Screening crystals of three elements for a target effective electron mass

This search looks for a crystal with an effective electron mass of 0.502 mₑ, within 0.040 mₑ, among 8 crystals of three elements. Each candidate in turn gets an LDA+U calculation in SIESTA. All calculations use structures relaxed beforehand with PBE.

The table below collects the minimum direct gap of the candidates from earlier calculations.

| candidate | structure | minimum direct gap (eV) |
|---|---|---|
| ZrHf3O8 | P1 | 3.7 |
| Si2CO6 | C2 | 6.0 |
| ZrSn3O8 | P2 | 1.9 |
| SnSiO4 | F-43m | 2.5 |
| BiAsO4 | Cmcm | 2.1 |
| Ti2N2O | Cmc2_1 | 2.2 |
| TiSiO4 | F-43m | 4.4 |
| Hf3TiO8 | C222 | 3.2 |

Among crystals of three elements, a larger minimum direct gap mostly goes with a larger effective electron mass, according to earlier results. The search uses this to choose among the candidates.

First, we calculate ZrHf3O8 and obtain 1.465 mₑ. Since the value is too high, the next choice is SnSiO4, with a smaller minimum direct gap of 2.5 eV. The calculation returns 0.478 mₑ. This crystal matches the target of 0.502 mₑ, so no further candidate is needed.